The question is which of 17 crystals of space group I4/mmm has a heat capacity at 300 K of 17.93 J/(K·mol of atoms), to within 0.30 J/(K·mol of atoms). The heat capacity at 300 K is calculated for one candidate at a time with VASP 6.6.1 at the PBEsol level. The table below lists the volume per atom of each candidate, taken from calculations carried out previously.

```
candidate  volume per atom (Å³)
LaNi2B2C                 11.379
Sc2AlIn5                 21.181
InO                      18.172
CaRh2Si2                 16.348
ZrTa2C3                  11.478
LaCo2Si2                 15.566
HfTi2C3                  10.763
HfH2                      8.430
NiCuSn                   14.420
Ti2VC3                    9.488
SrRu2As2                 19.094
Ti2VCN2                   9.153
BaFe2P2                  17.344
SrAg2Ge2                 20.846
Al2Os                    13.781
Al3Cu                    14.795
TaNi3                    11.899
```

For crystals of space group I4/mmm, previous results indicate that the heat capacity at 300 K tends to be higher when the volume per atom is larger. This tendency informs which candidate is tried. The first candidate is Ti2VC3, whose heat capacity at 300 K comes out at 17.53 J/(K·mol of atoms). To raise the result, a candidate with a larger volume per atom is needed, and HfTi2C3 (10.763 Å³) is calculated next, giving 18.14 J/(K·mol of atoms). The result agrees with the target of 17.93 J/(K·mol of atoms) to within the tolerance, so this crystal is the one required.